### Target in-plane stress of Ti (hcp): determination of the required biaxial strain in the (0001) plane

Sought is the biaxial strain in the (0001) plane at which Ti (hcp) has an in-plane stress of −3.24 GPa, within 0.30 GPa. Calculations with PBEsol in Quantum ESPRESSO are used. Calculations can be carried out only at -1.6, -0.8, +0.8 and +1.6 %.

Starting at −0.8 %, the result is −1.60 GPa. It is known that more stretching needs more tensile stress. With the current value too high, −1.6 % was therefore chosen next, and −3.31 GPa was obtained. The target of −3.24 GPa is thus met within the tolerance, and the search is concluded after two runs.